A crystal with a minimum direct gap of 3.727 eV (tolerance 0.200 eV) is sought among 10 crystals of space group R-3m. Each candidate is calculated in turn, using HSEsol in VASP. Prior to these calculations, all structures had been relaxed with PBEsol. Known mean atomic masses of the candidates:

```json
[
  {"candidate": "Sc3Zn2GaO8", "mean atomic mass (u)": 33.10},
  {"candidate": "B4C3", "mean atomic mass (u)": 11.32},
  {"candidate": "HgPb3S4", "mean atomic mass (u)": 118.80},
  {"candidate": "NaYbSe2", "mean atomic mass (u)": 88.50},
  {"candidate": "CdPb3S4", "mean atomic mass (u)": 107.78},
  {"candidate": "RbLaO2", "mean atomic mass (u)": 64.09},
  {"candidate": "Ba2AuClO2", "mean atomic mass (u)": 89.85},
  {"candidate": "Pb2SeS", "mean atomic mass (u)": 131.36},
  {"candidate": "KScO2", "mean atomic mass (u)": 29.01},
  {"candidate": "Li5NCl2", "mean atomic mass (u)": 14.95}
]
```

The selection was guided by earlier results for crystals of space group R-3m, according to which those with a higher mean atomic mass mostly have a smaller minimum direct gap.

The first candidate is Ba2AuClO2. Its minimum direct gap comes out as 3.465 eV. The value falls short of the target. A lower mean atomic mass is chosen, that of NaYbSe2 (88.50 u), giving 3.801 eV. The crystal sought is therefore this one. No further candidates were examined.